The question is which pressure brings the lattice parameter c of Zn3Cd3SeS5 (Pmm2) to 11.206 Å, within 0.030 Å. Each run uses PET-MAD-S 1.6 in UPET. The search is limited to runs at 0, 4, 8 and 12 GPa.

The first run, at 0 GPa, gives 11.259 Å. It is known that pressure usually shortens the lattice parameters. With the current value too high, the next setting is 4 GPa, giving 11.109 Å. The target of 11.206 Å lies between the results for 0 GPa and 4 GPa, the two neighbouring settings, and is matched by neither within tolerance, so no setting is found. 0 GPa is closest, with 11.259 Å. A linear estimate between them gives about 1.4 GPa.